Using FLEUR with WC, candidates from 8 crystals that contain sulfur are calculated one by one until the degree of spin polarisation near the Fermi level matches 30.4 % within 3.0 %. The crystal structures were relaxed beforehand with PBE, a different method from the one used for these values.

For every candidate, the mean atomic mass is already available:

```
candidate  structure  mean atomic mass (u)
FeS           P4/nmm                  44.0
MnCrS2        P4/mmm                  42.8
FeS        NiAs type                  44.0
MnS        rock salt                  43.5
FeCu2SnS4      I-42m                  53.7
ErS        rock salt                  99.7
HoS        rock salt                  98.5
MnS        NiAs type                  43.5
```

Earlier results for crystals that contain sulfur show that those with a higher mean atomic mass mostly have a higher degree of spin polarisation near the Fermi level, and this guides the choice.

First, FeS (P4/nmm) is calculated, giving 40.2 %.

Since the result is too high, we pick a crystal with a lower mean atomic mass, namely MnCrS2 (42.8 u), and get 28.8 %.

That is within the tolerance, so this crystal is the answer, found after two runs.